Which of 15 crystals that contain sulfur has a formation energy of -1.725 eV/atom, to within 0.030 eV/atom? The formation energy is calculated with revPBE in SIESTA, one candidate at a time. We start from the following table, which gives the known mean atomic mass of each candidate.

| candidate | structure | mean atomic mass (u) |
|---|---|---|
| Zr2SN2 | Immm | 49 |
| Cu6TeS5 | P3m1 | 56 |
| Pb2SeS | Pmm2 | 131 |
| CdPbS2 | R-3m | 96 |
| Ga4TeSe2S | Cm | 75 |
| CdSnSeS | Pmm2 | 86 |
| Ta3VS10 | Pm | 65 |
| Zn2Cd4TeS5 | P3m1 | 72 |
| Sn3TeSeS | Imm2 | 99 |
| ZnS | wurtzite | 49 |
| CaCdSeS | Pmm2 | 66 |
| Cd5Te2Se2S | R3m | 101 |
| SrNiSO | Pmmm | 49 |
| ZnPbS2 | P3m1 | 84 |
| SrCuSO | Pmmm | 50 |

We are guided by earlier results for crystals that contain sulfur: within this group, a higher mean atomic mass mostly goes with a higher formation energy.

The first candidate is CdSnSeS, whose formation energy comes out at -0.405 eV/atom.

That is too high, so we turn to a crystal with a lower mean atomic mass: Zr2SN2, whose mean atomic mass is 49 u. It gives -1.713 eV/atom.

This is the crystal we were looking for, so the search ends here.